Which of 13 crystals that contain silicon has a density of 4.26 g/cm³, within 0.10 g/cm³? The density is calculated with PET-OMAD-S in UPET 0.3.1 for one candidate at a time. The candidates and their known mean atomic mass are listed in the table below.

| candidate | structure | mean atomic mass (u) |
|---|---|---|
| Si3Ge5 | P-43m | 55.93 |
| TiSi5N8 | F-43m | 21.45 |
| VRuSi | half-Heusler | 60.03 |
| Mg3ZnSi2O8 | R-3m | 23.03 |
| Hf2SiGeTe8 | Pmmm | 123.21 |
| CuSi | CsCl type | 45.82 |
| Si2GeSn | Pmm2 | 61.88 |
| Si3Sn | P3 | 50.74 |
| ZrSiGe2N4 | I-4 | 40.07 |
| CoIr2RuSi8 | P2/m | 64.09 |
| SiO2 | P3_221 | 20.03 |
| W3MoSi5Ge3 | P4mm | 83.82 |
| Mg2SiGeN4 | P2_1 | 25.67 |

Within crystals that contain silicon, earlier results link a higher mean atomic mass to a higher density in most cases. The candidates are chosen accordingly.

The calculation for Si3Sn, taken first, yields 3.65 g/cm³. Because the result is too low, VRuSi is calculated next. Its mean atomic mass of 60.03 u is higher, and it yields 6.63 g/cm³. From a linear estimate, the target corresponds to a mean atomic mass of about 52.64 u. The search continues with Si3Ge5, whose mean atomic mass of 55.93 u is nearest, and obtains 4.31 g/cm³. The crystal therefore meets the requirement, and no further candidate is examined.